Which of 12 crystals that contain oxygen has an elastic constant C12 of 113.0 GPa, within 3.0 GPa? The elastic constant C12 is calculated with PET-OMat-S in UPET, one candidate at a time. Values of the volume per atom from earlier calculations are given below for all candidates.

```
candidate	structure	volume per atom (Å³)
MgCoO2	R3m	12.287
CaRu2GeO6	Fm-3m	11.977
VGaO3	R32	10.440
GaAuO2	R-3m	12.533
Na3BiO4	I-42m	17.768
MgSc4NiO8	F-43m	12.242
Mn2NiO3	P-3m1	10.776
YZnFeO4	R3m	12.898
ZnSnO3	R-3	11.926
GeSnO4	F-43m	25.096
V2IrRuO6	R3	10.703
Ba2NbAlO6	P4/mmm	13.330
```

Among crystals that contain oxygen, a larger volume per atom has mostly gone with a lower elastic constant C12 in earlier results. The choice of candidates follows this.

For the first candidate, YZnFeO4, the calculated elastic constant C12 is 108.2 GPa.

Since the value is too low, the search moves to a smaller volume per atom. GaAuO2, with 12.533 Å³, gives 91.4 GPa.

The value for GaAuO2 went against the rule of thumb, away from the target. This shows that the volume per atom does not account for everything. The search carries on. Since the value is too low, the search moves to a smaller volume per atom. V2IrRuO6, with 10.703 Å³, gives 200.0 GPa.

A straight line through the two most recent points reaches the target at a volume per atom of roughly 12.169 Å³. The nearest candidate left is MgSc4NiO8, at 12.242 Å³, and its result is 114.3 GPa.

This crystal fulfils the condition. The search ends after four runs.